For SrTiO3 (cubic perovskite) I look for the biaxial strain in the (111) plane that brings the mean nearest-neighbour distance to 2.115 Å within 0.001 Å. The runs are PET-MAD-S 1.6 calculations done in UPET 0.3.1. Calculations can be done at -1, 0, +1 and +2 % and at no other settings.

The run at -1 % comes first and gives 2.102 Å. I next try +1 %, because the current value is too low and stretching a crystal usually moves its atoms apart. The run gives 2.122 Å. A linear estimate from the last two runs puts the target near +0.3 %. I run at 0 %, the closest available setting, and get 2.115 Å. This meets the target of 2.115 Å within the tolerance, so no further run is needed.